### Pressure as a control on the mean nearest-neighbour distance of InTe (I4/mcm)

We search for the pressure that brings the mean nearest-neighbour distance of InTe (I4/mcm) to 2.988 Å, with a tolerance of 0.004 Å. Each run uses PBE in Quantum ESPRESSO. The calculations can be set up for the following settings and no others: 0, 2, 4 and 6 GPa.

The first run, at 0 GPa, gives 3.048 Å. The value so far is too high. Since pressure usually brings the atoms closer together, the next run uses 2 GPa. It gives 3.014 Å.

A straight line through the last two points hits the target at about 3.5 GPa. At 4 GPa, the closest available, we obtain 2.986 Å. The result lies within the tolerance, and the target of 2.988 Å is met after three runs.

All runs from this section are collected in the following table in the order they were carried out.

| pressure (GPa) | mean nearest-neighbour distance (Å) |
|---|---|
| 0 | 3.048 |
| 2 | 3.014 |
| 4 | 2.986 |